The target is a transverse speed of sound of 1.774 km/s ± 0.070 km/s. Among 9 crystals that contain fluorine, candidates are calculated one by one using SevenNet-0 (SevenNet 0.13.0).

For each candidate, the volume per atom is available from earlier calculations and is given in the table below.

\begin{tabular}{lrr}
\hline
candidate & structure & volume per atom (Å³) \\
\hline
BaPbF6 & R-3m & 16.672 \\
Ti2INF2 & Pmmm & 15.767 \\
CaTiO2F2 & R3m & 11.524 \\
LiSbF4 & R-3m & 13.230 \\
K2ZnCdF6 & P4/mmm & 16.116 \\
Na2LiAlF6 & Fm-3m & 11.281 \\
CdSnF4 & R-3m & 15.197 \\
Fe2TeSO8F2 & C2 & 13.538 \\
Rb2SiF6 & Fm-3m & 17.663 \\
\hline
\end{tabular}

For crystals that contain fluorine, a lower transverse speed of sound is mostly found together with a larger volume per atom, according to earlier results. Candidates are chosen accordingly.

Initial candidate: Na2LiAlF6, with 3.280 km/s.

Since the result is too high, the next candidate has a larger volume per atom. BaPbF6, with 16.672 Å³, gives 1.467 km/s.

Assuming a straight line through the last two results, the target lies at a volume per atom of about 15.759 Å³. Ti2INF2 (15.767 Å³) is closest and yields 3.196 km/s.

A straight line through the last two results places the target at a volume per atom of about 16.511 Å³. The closest remaining candidate is K2ZnCdF6 (16.116 Å³), which gives 2.508 km/s.

We find no crystal that meets the criterion. The expected volume per atom lies between 16.116 Å³ and 16.672 Å³, as inferred from the computed values and the rule used to select candidates. None of the candidates not yet computed has a volume per atom in that range. The closest computed value, 1.467 km/s, belongs to BaPbF6.